The target is an elastic constant C11 of 134.40 GPa, within 10.00 GPa. There are 14 crystals of space group P3m1 to choose from. Each is calculated in turn with AM05 in SIESTA.

Earlier calculations give the mean nearest-neighbour distance of each candidate. The table lists these values.

```
candidate,mean nearest-neighbour distance (Å)
AlGaSbAs,2.5251
CdCuS2,2.3336
Zn2TeSe,2.5195
Zn2HgS3,2.3772
ZnSiN2,1.7830
Zn6Se5S,2.4122
Cd2TeSe,2.6808
Hg4Se3S,2.6358
WMoN2,1.9842
AlGaInAs3,2.4942
Rb2Au6P2IBr,2.6110
MgCdO2,2.0453
MgZnO2,1.9809
RbAu3PBr,2.5879
```

Earlier results for crystals of space group P3m1 show a trend. Those with a larger mean nearest-neighbour distance mostly have a lower elastic constant C11. We use this to guide the choice.

For AlGaSbAs, the first candidate, the calculated elastic constant C11 is 112.59 GPa. This is under the target. Next is AlGaInAs3, with a smaller mean nearest-neighbour distance of 2.4942 Å. The result is 115.86 GPa. The result is below the target. The next choice is Zn6Se5S, with a smaller mean nearest-neighbour distance of 2.4122 Å. It gives 106.37 GPa. For Zn6Se5S, the value moved away from the target. The rule of thumb fails here, and the mean nearest-neighbour distance alone does not decide the result. The search continues. Since the value is too low, we move to a smaller mean nearest-neighbour distance. The candidate is CdCuS2 (2.3336 Å), which gives 82.16 GPa. CdCuS2 does not follow the rule of thumb. Its result lies further from the target, which shows that the mean nearest-neighbour distance is not all that counts. The search continues. Since the value is too low, we move to a smaller mean nearest-neighbour distance. The candidate is MgCdO2 (2.0453 Å), which gives 138.58 GPa. This crystal meets the target. The search took five runs.